# Finding the biaxial strain in the (001) plane that gives Sr2ZnN2 (I4/mmm) the right c-axis lattice thermal conductivity at 300 K

At what biaxial strain in the (001) plane does Sr2ZnN2 (I4/mmm) arrive at a c-axis lattice thermal conductivity at 300 K of 4.66 W/(m K), give or take 0.07 W/(m K)? The search below answers this with PET-MAD-S 1.6 calculations in UPET. Runs are available at 0, +0.75, +1.5 and +2.25 % and at no other settings.

The first run, at +0.75 %, gives 5.54 W/(m K).

Too high, then. With just one result there is no telling which way to turn, so the search tries 0 % next and obtains 6.10 W/(m K).

A linear estimate from the last two runs points to roughly +1.93 %, so the next run uses the nearest available setting, +2.25 %, and yields 4.70 W/(m K).

With that, the target of 4.66 W/(m K) is met within the tolerance, and three runs turned out to be enough.